Using VASP with r2SCAN, the search determines the pressure at which the mean nearest-neighbour distance of Ga5Sb4P (P4/mmm) equals 2.9357 Å, within a tolerance of 0.0030 Å. No runs can be made between the listed settings, which are 0, 1.5, 3, 4.5 and 6 GPa.

The search begins at 1.5 GPa, where the calculation gives 2.9306 Å. It is known that pressure usually brings the atoms closer together. With the value so far too low, the workflow continues on the side this indicates and calculates 0 GPa, which yields 2.9436 Å. The settings 0 GPa and 1.5 GPa are neighbours among those available, and the target of 2.9357 Å lies between their results, yet neither result falls within the tolerance. The closest is 1.5 GPa, with 2.9306 Å. A straight line between the two results reaches the target at about 0.9 GPa.